At what strain along [001] under uniaxial stress does the minimum direct gap of NaLaTi2O6 (P4/mmm) come to 4.791 eV, within 0.020 eV? This is settled by calculations with VASP using PBE0. The crystal structures used here had previously been relaxed with PBEsol. Only the settings -1.5, 0, +1.5 and +3 % are accessible to the calculations, which restricts the comparison to these points.

Starting at 0 %, one obtains 4.457 eV. This value is too low, and since a single run cannot show which direction to take, a second run is made at -1.5 %, giving 4.420 eV. As the previous step moved away from the target, the search turns to the opposite side, at +1.5 %, where the result is 4.591 eV. The previous step fell short, though in the correct direction, and a run at +3 % beyond it gives 4.788 eV. This value is within the tolerance of the target, so no further runs were needed, and the search was complete after four runs.